Which of the crystals that contain indium has the required effective hole mass?

Worked exercise: from a list of 12 crystals that contain indium, identify one with an effective hole mass of 0.24 mₑ, give or take 0.02 mₑ. The calculations use PBEsol in Quantum ESPRESSO 7.5 and are done one by one. For each candidate the minimum direct gap has been calculated before, and the values are listed in the table.

```
candidate    structure  minimum direct gap (eV)
AlIn6As2P5         R3m                    0.325
AlIn3P4             Pm                    1.098
Al4GaIn3O12         R3                    2.726
YSc3InN5            Cm                    1.233
Al2InSb2As       I-4m2                    0.354
Y3Sc2InN6           Pm                    0.512
ScAlIn2As4        P3m1                    0.506
Sc2AlInN4           Cm                    1.538
AlGaInP3          Imm2                    1.410
AlIn3B2N6           Cm                    0.666
AlGaInAs3           Cm                    0.483
AlInS3             R3c                    1.719
```

Among crystals that contain indium, a larger minimum direct gap has mostly gone with a larger effective hole mass in earlier results, and this guides which candidate to try. Starting with Sc2AlInN4, the calculation gives 0.53 mₑ. That is too high, so we turn to a crystal with a smaller minimum direct gap: YSc3InN5, whose minimum direct gap is 1.233 eV. It gives 0.54 mₑ. Contrary to the rule of thumb, YSc3InN5 takes us further from the target. Clearly the minimum direct gap does not settle the matter alone, and we continue. To bring the value down, we move to AlIn3P4, whose minimum direct gap of 1.098 eV is smaller. Its result is 0.23 mₑ. That matches the target of 0.24 mₑ, so this crystal is the one sought.